# The effective electron mass of crystals that contain lithium and the search for a target value

We want to find which of 12 crystals that contain lithium has an effective electron mass of 0.555 mₑ, within 0.020 mₑ. We calculate the effective electron mass for one candidate at a time with PBEsol in the unnamed code.

The table below lists the minimum direct gap for each candidate, taken from earlier calculations.

```
candidate            minimum direct gap (eV)
Li2SO4 (Fddd)                           6.13
Li2ScInO4 (I-4m2)                       3.36
LiIn2AgS4 (I-4)                         1.22
LiScO2 (R-3m)                           3.84
LiPTeO6 (Imma)                          2.00
LiAlS2 (P6_3/mmc)                       2.31
LiYS2 (I-42d)                           3.02
LiScCo4Se8 (F-43m)                      0.55
Sr2Li2SeSF2 (P4mm)                      3.25
LiAl2AgSe4 (I-4)                        2.02
SrLi2CdSb2 (Pmc2_1)                     0.42
NaLiSe2 (P6_3/mmc)                      0.48
```

Earlier results show a trend for crystals that contain lithium. When their minimum direct gap is larger, their effective electron mass is mostly larger as well, so I let this guide the choice.

The first candidate is NaLiSe2, and its effective electron mass is 0.282 mₑ.

To raise the result, we look for a crystal with a larger minimum direct gap. LiYS2, at 3.02 eV, gives 0.792 mₑ.

From a linear estimate based on the last two results, we expect the target near a minimum direct gap of 1.84 eV. The nearest remaining candidate is LiPTeO6, at 2.00 eV, which yields 0.559 mₑ.

That is close enough to 0.555 mₑ, and the search ends with this crystal.